Question: which of these 10 crystals that contain tantalum reaches a density of states near the Fermi level of 0.570 states/eV per atom, within 0.020 states/eV per atom? We answer it with PBEsol in VASP, one candidate per run. For each candidate, the volume per atom is known from earlier work. Here are the values.

```
candidate          volume per atom (Å³)
TaWN2 (Imm2)                     10.360
TaWMo (I4mm)                     16.127
TaNbWSi6 (Fmm2)                  14.066
TaNb3P4 (C2/m)                   15.912
TaNbVN3 (P-6)                    10.498
TaVRe (Imma)                     15.339
SrTaNiAs2 (I-4m2)                20.105
TaNbW2 (P4/mmm)                  16.497
Ti2TaAl3 (Pmmm)                  15.953
Ta2WN3 (P-6m2)                   10.462
```

Which candidate comes next? For crystals that contain tantalum, earlier results help. A larger volume per atom there mostly means a higher density of states near the Fermi level.

Candidate 1 is TaNbVN3. We get a density of states near the Fermi level of 0.248 states/eV per atom.

The result is too low, so we go to a larger volume per atom. The next candidate is TaVRe (volume per atom 15.339 Å³). We get 0.889 states/eV per atom.

A straight line through the last two results puts the target at a volume per atom of about 12.930 Å³. Of the crystals left, TaNbWSi6 comes nearest, with 14.066 Å³. It gives 0.262 states/eV per atom.

The target was 0.570 states/eV per atom. Based on the results and the rule behind the search, the volume per atom of the wanted crystal should lie between 14.066 Å³ and 15.339 Å³. No candidate left to try has a volume per atom there. The nearest value came from TaNbWSi6: 0.262 states/eV per atom.